Calculations with PBEsol in VASP are used to find the shear strain between [001] and [010] at which the mean nearest-neighbour distance of YRe2SiC (Cmcm) comes to 2.1902 Å, within 0.0004 Å. Only the settings 0, +1.5, +3 and +4.5 % are available for runs.

The search starts at 0 %, with a result of 2.1962 Å. The first run used a setting at one end of the available range, and its result was too high. Only settings on one side of it remain, so the next run uses +3 %, which gives 2.1901 Å. The result lies within the tolerance, and the search stops here. Between the runs, the value would equal 2.1902 Å at roughly +2.95 %.